**Solution sheet: mean nearest-neighbour distance of crystals of space group R3m**

The candidates are 11 crystals of space group R3m. The goal is a mean nearest-neighbour distance of 2.1806 Å, within 0.0200 Å. We calculate the mean nearest-neighbour distance of one candidate after another, with PBEsol in SIESTA.

For every candidate, the mean atomic mass is already available:

| candidate | mean atomic mass (u) |
|---|---|
| Ga4InSb3As2 | 90.88 |
| In5Sb3As2 | 108.92 |
| Li4Au2SiSn | 71.06 |
| BeGeAs2 | 57.87 |
| CdTe | 120.00 |
| CoNi4AgSn2 | 79.87 |
| Nb2W2Mo3 | 120.19 |
| Nb2Si3C5 | 33.01 |
| LiBSe2 | 43.92 |
| GaBAs2 | 57.59 |
| Ni4CuAgSn2 | 80.45 |

We choose by mean atomic mass. For crystals of space group R3m, a higher mean atomic mass has mostly gone with a larger mean nearest-neighbour distance. Start with Nb2Si3C5. The result is 1.9541 Å. Too low. Next is GaBAs2, whose mean atomic mass is higher (57.59 u). The result is 2.1899 Å. This crystal fits. The search stops here.